I want the thickness of a film with (100) faces that brings the surface energy of Sc3Ga2N5 (C2/m) to 1.525 J/m², within 0.010 J/m², and I find it through SevenNet-0 calculations in SevenNet. Only the following settings can be used for a run: 3.5, 7, 10.4 and 13.9 Å.

I start at 13.9 Å, which gives 1.286 J/m².

Because the first run, at the end of the range, gave a value that was too low, I could only move in one direction. I chose 7 Å and obtained 1.301 J/m².

The change helped but not enough. Going on to 3.5 Å, I get 1.518 J/m².

The search is complete after three runs, as the result falls within the tolerance.